The ionisation energy of BP (wurtzite) should come to 4.99 eV, within 0.01 eV. Runs with PBE+D3(BJ) in GPAW search for the thickness of a film with (10-10) faces that gives it. Before these calculations, the crystal structures had been relaxed with PBEsol. We can run at 8.3, 11, 13.8 and 16.5 Å only.

The search starts at 13.8 Å, which gives 4.93 eV.

Too low. One run gives no direction, so the second is at 8.3 Å, giving 5.12 eV.

The target lies between the results at 8.3 Å and 13.8 Å, so the next run is at 11 Å, between them: 5.00 eV.

The result is within tolerance, which ends the search after three runs.